We seek the biaxial strain in the (0001) plane that brings the mean nearest-neighbour distance of GaAlN2 (P3m1) to 1.922 Å. The tolerance is 0.001 Å. Calculations use PBEsol in VASP 6.6.1. Calculations are available only at 0, +1.5, +3 and +4.5 %.

We start at 0 %. This gives 1.910 Å. Because stretching a crystal usually moves its atoms apart, a result that is too low points to +3 %. That setting gives 1.932 Å. A straight line through the last two points meets the target near +1.6 %. We take +1.5 %, the nearest setting, which gives 1.921 Å. This value is close enough to 1.922 Å. The search is complete after three runs.